Finding the share of Nb replaced by Ta at which Nb (bcc) reaches the wanted maximum zone-centre vibration frequency

The task was to find, by calculation with PET-OMAD-S in UPET 0.3.1, the share of Nb replaced by Ta at which Nb (bcc) has a maximum zone-centre vibration frequency of 206.0 cm⁻¹ within 2.0 cm⁻¹. I should say that runs are possible at 0, 25, 50, 75 and 100 % and at nothing in between.

The first setting tried was 0 %, and it gave 216.8 cm⁻¹. The first run was at one end of the available settings, and its result came out too high. That leaves only the settings on one side, so the next run used 50 %, which gives 196.1 cm⁻¹. Drawing a straight line through the last two results puts the target at roughly 26 %. The closest setting I could use was 25 %, and it gave 206.2 cm⁻¹. This result is close enough to 206.0 cm⁻¹, so no further runs are needed. The search took three runs in total.